Target: a volume per atom of 14.21 Å³ for ZrTi2Pb3O9 (Pmm2), within 0.01 Å³. I vary the biaxial strain in the (001) plane and calculate with PET-OMat-S, using UPET 0.3.1. I have no settings other than -0.8, 0, +0.8 and +1.6 % to work with.

The first run, at 0 %, gives 14.31 Å³. That is above the target. I cannot yet tell the direction, so I run +0.8 % as well. Result: 14.22 Å³. That is within the tolerance, so I stop here.